## Selecting from crystals of space group Pmn2_1 by maximum zone-centre phonon frequency without LO shift

One candidate at a time, calculations with PBE in VASP determine the maximum zone-centre phonon frequency without LO shift until one of 12 crystals of space group Pmn2_1 gives 398 cm⁻¹ within 10 cm⁻¹. For each candidate, the mean nearest-neighbour distance is already known from earlier calculations:

| candidate | mean nearest-neighbour distance (Å) |
|---|---|
| Mo2AsP | 2.4876 |
| ZrTiPt2Si2 | 2.5335 |
| OsAsP | 2.3629 |
| In2PCl | 2.6113 |
| HfWO5 | 1.9031 |
| ZrNiSi2 | 2.4657 |
| Ga2SeS | 2.4171 |
| Al2PCl | 2.2610 |
| Si3Ge | 2.3741 |
| Ni2SiGe | 2.3262 |
| In2AsN | 2.3134 |
| Cd2SeS | 2.5975 |

The search relies on a trend from earlier results for crystals of space group Pmn2_1: where the mean nearest-neighbour distance is larger, the maximum zone-centre phonon frequency without LO shift is mostly lower.

In2PCl comes first and gives 272 cm⁻¹.

Since the value lies below the target, the search picks Mo2AsP, whose mean nearest-neighbour distance of 2.4876 Å is smaller. It gives 383 cm⁻¹.

A linear estimate from the last two results places the target near a mean nearest-neighbour distance of 2.4709 Å. The closest candidate left is ZrNiSi2, at 2.4657 Å, which yields 395 cm⁻¹.

After three runs, ZrNiSi2 reaches the target with a value of 395 cm⁻¹.